**Biaxial strain in the (001) plane as a means of setting the maximum zone-centre phonon frequency without LO shift of K2AuAs (Cmcm)**

Using VASP 6.6.1 at the PBEsol level, we search for the biaxial strain in the (001) plane at which K2AuAs (Cmcm) attains a maximum zone-centre phonon frequency without LO shift of 213.6 cm⁻¹, to within 0.5 cm⁻¹. No settings other than -2, -1, 0, +1 and +2 % were included in the calculations.

The first calculation, at 0 %, gives 215.6 cm⁻¹.
As the result lies above the target and the direction of change is not yet known, a second calculation is carried out at +2 %. It gives 211.3 cm⁻¹.
A linear estimate based on the last two runs places the target near +0.9 %. The closest setting available is +1 %, which yields 213.4 cm⁻¹.
The target is reproduced within the tolerance, and the search terminates at this point.